# Among films with (11-20) faces: finding a crystal with a given surface energy

Among 13 films with (11-20) faces, we looked for one with a surface energy of 3.23 J/m², within 0.10 J/m². The surface energy was calculated with PBEsol in Quantum ESPRESSO, candidate by candidate. Earlier work had computed the mean nearest-neighbour distance for all candidates. The values follow.

<table>
<tr><th>candidate</th><th>crystal structure</th><th>film</th><th>mean nearest-neighbour distance (Å)</th></tr>
<tr><td>MgZn2O3(11-20)</td><td>P3m1</td><td>4.8 Å</td><td>1.888</td></tr>
<tr><td>Hf2CN(11-20)</td><td>R-3m</td><td>6.4 Å</td><td>2.137</td></tr>
<tr><td>PdAs2O6(11-20)</td><td>P-31m</td><td>7.3 Å</td><td>1.843</td></tr>
<tr><td>CdZnS2(11-20)</td><td>R3m</td><td>9.9 Å</td><td>2.339</td></tr>
<tr><td>ZrTiN2(11-20)</td><td>R-3m</td><td>6.2 Å</td><td>2.038</td></tr>
<tr><td>ZnSiP2(11-20)</td><td>R3m</td><td>7.5 Å</td><td>2.222</td></tr>
<tr><td>Ti4C3N(11-20)</td><td>R-3m</td><td>6.0 Å</td><td>1.996</td></tr>
<tr><td>TiB2(11-20)</td><td>P6/mmm</td><td>10.6 Å</td><td>1.929</td></tr>
<tr><td>Hg2SeS(11-20)</td><td>P3m1</td><td>6.4 Å</td><td>2.509</td></tr>
<tr><td>Ta2CN(11-20)</td><td>P3m1</td><td>4.8 Å</td><td>2.011</td></tr>
<tr><td>Ti2C(11-20)</td><td>R-3m</td><td>7.6 Å</td><td>2.049</td></tr>
<tr><td>Ga3AsP2(11-20)</td><td>P3m1</td><td>5.8 Å</td><td>2.356</td></tr>
<tr><td>Ga2AsP(11-20)</td><td>R3m</td><td>7.8 Å</td><td>2.361</td></tr>
</table>

For films with (11-20) faces, earlier data linked mean nearest-neighbour distance and surface energy. A larger mean nearest-neighbour distance mostly came with a lower surface energy. That guided which candidate we tried. A first calculation on Ti4C3N(11-20) gave a surface energy of 3.71 J/m². That was too high. So a crystal with a larger mean nearest-neighbour distance came next: Ti2C(11-20), with 2.049 Å. It gave 3.19 J/m². The crystal matched the target. We stopped here.